The volume per atom of YbGePCl (R3m) is to be brought to 24.116 Å³, within 0.030 Å³, by choosing the biaxial strain in the (0001) plane. Calculations use rev-vdW-DF2 in VASP. Only the settings -0.8, 0, +0.8 and +1.6 % are available for calculation.

At 0 %, the first run yields 23.859 Å³. The search has so far given a value that is too low. We used the fact that stretching a crystal usually gives it more volume to choose the next setting. That setting is +0.8 %. The result is 24.018 Å³.

A linear estimate gives about +1.29 %. The nearest setting that can be used is +1.6 %. It gives 24.181 Å³. The search ends without a setting that meets the tolerance. The two neighbouring settings +0.8 % and +1.6 % bracket the target of 24.116 Å³. Their results both lie outside the tolerance. The closest result is 24.181 Å³, obtained with +1.6 %. Interpolating linearly between them gives about +1.28 %.

The table below lists all runs described above in the order in which they were made.

```
strain (%)  volume per atom (Å³)
0                         23.859
0.8                       24.018
1.6                       24.181
```